## A target minimum direct gap among crystals of three elements

Which of these 8 crystals of three elements has a minimum direct gap of 4.3 eV, within 0.1 eV? We find out by calculating one candidate after another with r2SCAN+D3(BJ) in VASP 6.6.1.

From earlier calculations, the mean nearest-neighbour distance of each candidate is already known:

```
candidate  structure  mean nearest-neighbour distance (Å)
CdHgS2         P-4m2                                 2.54
WMoSe4         P-3m1                                 2.53
GaInSe2        P-6m2                                 2.54
AlB7N8          Fmm2                                 1.47
NaLiC2          Imm2                                 1.82
W2SeS3         P-6m2                                 2.43
AlIn3As4         R3m                                 2.56
BiSb5Te9          Cm                                 3.03
```

For crystals of three elements, earlier results point one way: a larger mean nearest-neighbour distance mostly comes with a smaller minimum direct gap. The choice of candidate follows this. First candidate: NaLiC2. Its minimum direct gap comes out at 3.8 eV. The value falls short. A smaller mean nearest-neighbour distance should help, so AlB7N8, at 1.47 Å. It gives 4.3 eV. This is the crystal that was sought, with a value matching 4.3 eV.